Matching a target minimum direct gap within crystals that contain sulfur

Among 12 crystals that contain sulfur, you look for a minimum direct gap of 0.60 eV, with a tolerance of 0.06 eV. The calculations run one by one in VASP 6.6.1 with r2SCAN+rVV10.

The table below lists the mean nearest-neighbour distance of each candidate, taken from earlier calculations.

| candidate | structure | mean nearest-neighbour distance (Å) |
|---|---|---|
| WMoSe2S2 | Cm | 2.446 |
| Sn4Te2SeS | Pm | 2.802 |
| GaS | R-3m | 2.331 |
| HfTiS4 | P2/m | 2.456 |
| CuH4C5SN3 | P2_1 | 1.230 |
| TiPtS4 | P-3m1 | 2.408 |
| InSbTe2S | R3m | 2.894 |
| SnS2 | Fd-3m | 2.569 |
| Mo2Se3S | P3m1 | 2.490 |
| Al2SeS | R3m | 2.377 |
| MgPbS2 | P3m1 | 2.535 |
| HgPbS2 | R3m | 2.597 |

The choice follows a trend from earlier results for crystals that contain sulfur. Where the mean nearest-neighbour distance is larger, the minimum direct gap is mostly smaller.

For WMoSe2S2, the first candidate, you obtain 1.47 eV. The value is too high. Next is InSbTe2S, whose mean nearest-neighbour distance of 2.894 Å is larger, and the result is 0.57 eV. That matches the target of 0.60 eV, and the search ends after two runs.